### How the pressure was adjusted to set the volume per atom of Ba2TiSnO6 (Fm-3m)

Our goal was a volume per atom of 13.012 Å³, within 0.030 Å³, for Ba2TiSnO6 (Fm-3m). The question was which pressure gave this, and we found out by calculation with PBEsol in VASP. We could only run calculations at 0, 3, 6 and 9 GPa, so we limited the search to these settings.

As a starting point we chose 0 GPa. The result was 13.257 Å³. At this point the value was too high. We knew that pressure lowers the volume per atom, so we chose 6 GPa as the next setting, on the side that this pointed to. It gave 12.819 Å³. The last two runs defined a straight line, which met the target at about 3.4 GPa. We chose 3 GPa as the nearest setting, and it gave 13.029 Å³. That result fell within the tolerance of the target, and we ended the search after three runs.